Which of these 11 crystals of space group Fm-3m has a minimum direct gap of 1.264 eV, within 0.090 eV? We calculate the minimum direct gap one candidate at a time, using PBEsol in PySCF. All geometries come from a prior relaxation with r2SCAN.

The mean atomic mass of each candidate is already known:

| candidate | mean atomic mass (u) |
|---|---|
| Cs2ZrCl6 | 63.30 |
| Sr2HfPbO6 | 65.69 |
| Ba2HfTiO6 | 59.70 |
| Cs2SnBr6 | 95.99 |
| Cs2GeCl6 | 61.24 |
| Sr2HfGeO6 | 52.24 |
| Cs2PtCl6 | 74.84 |
| Cs2TeBr6 | 96.98 |
| Cs2PbCl6 | 76.19 |
| Tl2PtCl6 | 90.73 |
| Cs2SnCl6 | 66.36 |

Guide for the choice: among crystals of space group Fm-3m, a higher mean atomic mass has mostly come with a smaller minimum direct gap in earlier results. Start: Ba2HfTiO6, with a minimum direct gap of 2.333 eV. Too high, so we look for a higher mean atomic mass. Cs2PbCl6 has 76.19 u. It gives 1.293 eV. At 1.293 eV, Cs2PbCl6 is close enough to 1.264 eV. The search ends after two runs.